Which biaxial strain in the (0001) plane gives Bi2Te3 (R-3m) a mean nearest-neighbour distance of 3.098 Å, within 0.001 Å? Calculations with PBE+D3(BJ), carried out in VASP, settle this. The accessible settings are limited to -2.25, -1.5, -0.75 and 0 %.

Starting at 0 %, the calculation returns 3.104 Å.

The value so far is too high. It is known that stretching a crystal usually moves its atoms apart. The next run therefore uses −1.5 %, which gives 3.092 Å.

The last two runs define a straight line that meets the target at roughly −0.75 %. The setting −0.75 % lies closest to this. It gives 3.098 Å.

With this value the target is reached within the tolerance. The search is complete.